Among 10 crystals of space group R3m, the aim is to find a crystal with a maximum zone-centre phonon frequency without LO shift of 255.83 cm⁻¹, within 20.00 cm⁻¹. Each candidate is calculated in turn, using SevenNet-l3i5 in SevenNet 0.13.0.

The table below lists the volume per atom of each candidate, as known from earlier calculations.

| candidate | volume per atom (Å³) |
|---|---|
| GaCuO2 | 12.39 |
| Tl3Se3N | 27.24 |
| GaPd5Pb | 16.57 |
| Y2Sc2AlN5 | 12.22 |
| B4SbAs5 | 16.14 |
| GaAlSb2 | 29.95 |
| AlCdSbSe | 30.05 |
| Li4CuAgSb2 | 17.20 |
| Al3Ga2Sb2P3 | 24.08 |
| Zn3SiO5 | 11.80 |

Among crystals of space group R3m, earlier results show that those with a larger volume per atom mostly have a lower maximum zone-centre phonon frequency without LO shift. This guides the choice of the next candidate.

For Zn3SiO5, the first crystal calculated, the maximum zone-centre phonon frequency without LO shift is 997.53 cm⁻¹.

With the last result too high, GaAlSb2 is chosen next for its larger volume per atom of 29.95 Å³. Its calculation gives 263.94 cm⁻¹.

This crystal is therefore the one the search was looking for, and the search ends after two runs.